This brief looks among 15 crystals of space group P2_1/m for one with a band gap of 3.689 eV, with a tolerance of 0.200 eV. Runs use HSE06@PBE in GPAW 26.7.0, one candidate at a time. Structures had been relaxed with PBEsol prior to these runs.

The mean atomic mass is already known for each candidate, as listed below.

| candidate | mean atomic mass (u) |
|---|---|
| WMoO6 | 47 |
| HfSnO4 | 60 |
| GeSnO4 | 43 |
| SrSnO2 | 60 |
| CsClO3 | 43 |
| Ge2SnN4 | 46 |
| BaZrAl2O6 | 38 |
| Si2CN4 | 18 |
| BaSeS3 | 62 |
| K2BiPCO7 | 37 |
| Na5InS4 | 36 |
| Sn2PbO3 | 82 |
| BaHfAl2O6 | 47 |
| Si2PbN4 | 46 |
| RbHfAgTe3 | 126 |

Guide for the choice: in earlier results for crystals of space group P2_1/m, crystals with a higher mean atomic mass have mostly had a smaller band gap.

1. The search begins with GeSnO4, with a band gap of 3.058 eV.
2. Since the value falls short, I move to a lower mean atomic mass and choose Na5InS4 (36 u). The result is 2.999 eV.
3. For Na5InS4, the value went the wrong way, which shows that the mean atomic mass is only part of the picture. Since the value falls short, I move to a lower mean atomic mass and choose Si2CN4 (18 u). The result is 3.621 eV.

This crystal meets the target, which ends the search after three runs.